### Finding a chosen bulk modulus among crystals that contain platinum

The target is a bulk modulus of 173.0 GPa, within 8.0 GPa. There are 16 crystals that contain platinum to choose from. Candidates are calculated one by one, using PBEsol in VASP 6.6.1.

Each candidate's formation energy comes from an earlier calculation. The table gathers these values.

```
candidate            formation energy (eV/atom)
SrPt2 (cubic Laves)                     -0.8331
LiGa2Pt (Heusler)                       -0.6403
Al3PtRhIr (P4mm)                        -0.9867
TaPt (Pmma)                             -0.6474
InCuPt2 (P4/mmm)                        -0.3695
Pt3Ir (Cu3Au type)                       0.0762
Zn3Pt (P-6m2)                           -0.1986
AgPt3 (Cu3Au type)                       0.0261
Pt3Re (I4/mmm)                          -0.0622
Ga2PdPt (P4/mmm)                        -0.5538
NiCu2Pt (I4/mmm)                        -0.0591
PdPt2IrSi4 (Pm)                         -0.7419
AlCo2Pt (Pmmm)                          -0.2770
PtRu5 (P-6m2)                            0.0080
PtBi (NiAs type)                        -0.2638
NiPt2Ru (P4/mmm)                         0.0563
```

Earlier results for crystals that contain platinum show a trend. Those with a higher formation energy mostly have a higher bulk modulus. This guides the choice.

1. The search begins with LiGa2Pt. The bulk modulus is 118.9 GPa.
2. Too low. The next candidate needs a higher formation energy. That is InCuPt2, at -0.3695 eV/atom. Its result is 197.9 GPa.
3. A linear estimate points to a formation energy of roughly -0.4549 eV/atom. Of the remaining crystals, Ga2PdPt is closest, with -0.5538 eV/atom. The calculation gives 173.4 GPa.

The search ends here. This crystal is the one sought.